# Biaxial strain in the (11-20) plane as a route to a target maximum zone-centre phonon frequency without LO shift in SiGe3 (R3m)

The biaxial strain in the (11-20) plane is varied until the maximum zone-centre phonon frequency without LO shift of SiGe3 (R3m) comes to 319.1 cm⁻¹, within 0.7 cm⁻¹. The runs use SevenNet-0 in SevenNet. The available settings are -2.4, -1.2, 0, +1.2 and +2.4 %, and no others can be run.

At 0 %, the first value is 317.4 cm⁻¹.

The value lies below the target. Since the direction is not yet known, a second run follows at -1.2 %. It gives 321.0 cm⁻¹.

Among the available settings, none hits the target. The results for -1.2 % and 0 % bracket 319.1 cm⁻¹, and these two settings are neighbours. The better of them is 0 %, with 317.4 cm⁻¹. By linear interpolation, the target would be reached at roughly -0.6 %.